The question is at which share of Sc replaced by Mn the density of ScS (rock salt) reaches 3.907 g/cm³, within 0.030 g/cm³. Calculations with PET-OMat-S in UPET answer it. Runs are available only at 0, 25, 50 and 75 %.

The first run, at 0 %, gives 3.593 g/cm³. The starting setting was the most extreme one available. Its value fell short of the target. Settings on the far side do not exist, so the search moved the other way. With 25 %, the value is 3.748 g/cm³. From a straight line through the last two runs, the target lies at about 51 %. At 50 %, the nearest setting, the result is 3.922 g/cm³. This value lies close enough to the target of 3.907 g/cm³. The search is complete.